A density of 7.28 g/cm³, within 0.10 g/cm³, is sought among 11 crystals of space group P3m1 that contain tellurium. Candidates are calculated one after another with PBE+D3(BJ) in VASP.

The table below gives the known mean atomic mass of every candidate.

```
candidate,mean atomic mass (u)
Cd4TeSe2S,96
ZrHfTiTe6,120
Hf4Te3Se3S2,116
NbTeSe,100
CdTe,120
Hg4TeSe2S,140
Ru2TeSe3,94
Zn4TeSe2S,72
Mo4Te3Se5,97
V2TeS3,54
TaSnTeS3,87
```

Earlier results for crystals of space group P3m1 that contain tellurium suggest a rule. A higher mean atomic mass mostly comes with a higher density. Candidates were chosen with this in mind.

First, Hf4Te3Se3S2 is tried. It gives a density of 7.66 g/cm³.

The result is above the target. So the next candidate has a lower mean atomic mass: NbTeSe, at 100 u. It gives 7.22 g/cm³.

The value for NbTeSe is 7.22 g/cm³, which meets the target of 7.28 g/cm³. Two runs were needed.